Worked example: the pressure at which Al2CuIr (P4/mmm) reaches a given maximum zone-centre phonon frequency without LO shift

At what pressure does the maximum zone-centre phonon frequency without LO shift of Al2CuIr (P4/mmm) reach 405.79 cm⁻¹, to within 1.00 cm⁻¹? We answer this with calculations using PBEsol in VASP. It should be borne in mind that the computations are limited to 0, 2, 4 and 8 GPa.

At 0 GPa the calculation gives 397.98 cm⁻¹. With the first run made at a limit of the range and its value too low, settings on only one side are left for consideration. 2 GPa is selected next. The result is 405.88 cm⁻¹. That result is close enough to the target of 405.79 cm⁻¹, and the search ends after two runs.